The task is to find which of 11 crystals of space group R3m has a shear modulus of 12.05 GPa, within 1.00 GPa. For this, the shear modulus of one candidate after another is calculated with PET-OMat-S+D3(BJ), using UPET 0.3.1. The volume per atom of each candidate is known from earlier calculations and is listed in the following table.

| candidate | volume per atom (Å³) |
|---|---|
| SnSb2Te2Se2 | 29.018 |
| Mg2AsBr | 27.898 |
| Mg2AsCl | 25.319 |
| Al2AsP | 21.464 |
| Ti2BrN2Cl | 15.295 |
| In8TeSe6S | 29.734 |
| Cd2AsBr | 30.891 |
| Mg2AsI | 30.545 |
| BiSb3Te3Se3 | 29.484 |
| MoTeS | 20.345 |
| MgZnCd3Te5 | 33.020 |

The choice of candidates can be guided by earlier results for crystals of space group R3m. In those, the shear modulus was mostly lower when the volume per atom was larger.

1. The search is started with Al2AsP. Its shear modulus comes out as 42.48 GPa.
2. The value is too high. The next candidate is therefore MgZnCd3Te5, whose volume per atom of 33.020 Å³ is larger, and 12.31 GPa is found for it.

The crystal that was sought has thus been found.